### Determination of the share of Be replaced by Zn at which BeF2 (P6_222) attains a specified mean nearest-neighbour distance

For BeF2 (P6_222), the share of Be replaced by Zn is to be found at which the mean nearest-neighbour distance equals 1.9244 Å within 0.0200 Å. Runs are made with SevenNet-l3i5+D3(BJ) in SevenNet 0.13.0. The available settings are restricted to 0, 33.3, 66.7 and 100 %.

The initial run is carried out at 33.3 % and gives 1.5918 Å.

Too low a value is obtained, and with one run alone the direction cannot be judged. A second run at 66.7 % gives 1.7152 Å.

The change was in the right direction but too small. A run further on, at 100 %, gives 1.9180 Å.

The tolerance is met, and no further runs are needed. In all, three runs were made.

The runs described above are listed below in the order in which they were carried out.

| share replaced (%) | mean nearest-neighbour distance (Å) |
|---|---|
| 33.3 | 1.5918 |
| 66.7 | 1.7152 |
| 100 | 1.9180 |